### Searching crystals that contain cadmium for a target band gap

We want to find, among 11 crystals that contain cadmium, one with a band gap of 0.87 eV, give or take 0.06 eV. Candidates are calculated one after another with TPSS in VASP. Structures were not relaxed in these runs but taken from a prior relaxation with PBEsol. The following table lists the candidates together with their mean atomic mass, known beforehand.

| candidate | structure | mean atomic mass (u) |
|---|---|---|
| Mg3Cd2Te2Se3 | R3m | 79 |
| CdMoSiO6 | P312 | 37 |
| Zn2CdSe3 | I-4m2 | 80 |
| CdZnS2 | P3m1 | 60 |
| Mg3CdO4 | Pm-3m | 31 |
| RbYCdN2 | P-4m2 | 63 |
| MgCdSe2 | R-3m | 74 |
| MgZn2CdO4 | Pm | 41 |
| CdAl2O4 | spinel | 33 |
| Cd8Se5S3 | P2/m | 87 |
| Ba2CdHgTe4 | Pmn2_1 | 137 |

Previous results for crystals that contain cadmium point to a trend: a higher mean atomic mass mostly comes with a smaller band gap. The search follows this trend.

The first candidate is CdMoSiO6, and its band gap comes out as 1.89 eV.

This is above the target, so we move to a crystal with a higher mean atomic mass, namely Mg3Cd2Te2Se3 (79 u), which gives 0.78 eV.

From a straight line through the last two results, the mean atomic mass we want is about 76 u. The nearest remaining candidate is MgCdSe2 (74 u), giving 0.86 eV.

That makes this the crystal we were after, and the search is complete.